**Tuning the in-plane stress of NaBiH6 (R-3) by biaxial strain in the (0001) plane**

We ask at which biaxial strain in the (0001) plane the in-plane stress of NaBiH6 (R-3) reaches 0.05 GPa, within 0.01 GPa, and answer with PBE calculations in Quantum ESPRESSO. Runs are available at -1.5, -0.75, +0.75 and +1.5 % and at no other setting.

Our first run uses +1.5 % and returns 0.09 GPa.

With the value too high, the study turns to the side that the physics favours, because more stretching needs more tensile stress. It runs +0.75 % and obtains 0.05 GPa. This is within the tolerance, so the search ends.